We look for the biaxial strain in the (001) plane at which LaTiNO2 (I2_12_12_1) has a density of 6.15 g/cm³. A deviation of up to 0.01 g/cm³ is accepted. Each run is a PBEsol calculation with VASP 6.6.1. The list of possible settings is fixed: 0, +1, +2 and +3 %. Runs at other settings are not possible.

Starting point: 0 %. This gives 6.41 g/cm³.
The search stands at a value that is too high. It is known that stretching a crystal usually lowers its density. Following that, the next setting is +1 %. It gives 6.32 g/cm³.
Drawing a straight line through the last two results gives about +2.9 %. The next run is at +3 %, the nearest option. The result is 6.15 g/cm³.
That is close enough to 6.15 g/cm³. We stop after three runs.